For ZrHfO4 (Pc), the aim was to find the biaxial strain in the (001) plane at which the minimum direct gap came to 4.225 eV, to within 0.004 eV. This was done by calculations with PBEsol, using Quantum ESPRESSO 7.5. Calculations could be performed at -1.5, -1, -0.5 and 0 %, and at these settings alone.

Starting at 0 %, the calculation gave 4.275 eV.
The first run used the extreme setting at one end of the available range, and its value was already too high. Only settings on one side of it could therefore bring the value down, and the next run used -0.5 %, which gave 4.256 eV.
A linear estimate from the last two runs placed the target near -1.32 %. The run was made at the nearest available setting, -1.5 %, and gave 4.194 eV.
By a linear estimate through the last two points, the target lay at about -1.00 %. At -1 %, the nearest setting that could be used, the result was 4.227 eV.
This lay within the tolerance of the target, and the search ended there after four runs.